PBE+D3(BJ) calculations in the unnamed code are run one candidate at a time to find which of 8 crystals that contain selenium has a minimum direct gap of 0.81 eV, within 0.03 eV.

Earlier calculations give the volume per atom for each candidate, as listed below.

```
candidate     structure  volume per atom (Å³)
InSe           P6_3/mmc                 29.50
SnSe2         CdI2 type                 25.57
MoSe2      2H-MoS2 type                 19.73
GeSe           GeS type                 23.54
WSe2           P6_3/mmc                 19.84
ZrSe2         CdI2 type                 24.29
GaSe           P6_3/mmc                 24.55
WSe2       2H-MoS2 type                 19.84
```

For crystals that contain selenium, earlier results indicate that the minimum direct gap is mostly smaller where the volume per atom is larger, which informs the choice of candidate.

For the first candidate, GaSe, the result is 0.87 eV. Too high. Next comes SnSe2, whose volume per atom is larger at 25.57 Å³, and it gives 0.82 eV. With the target of 0.81 eV met within the tolerance, this crystal is the one that was looked for.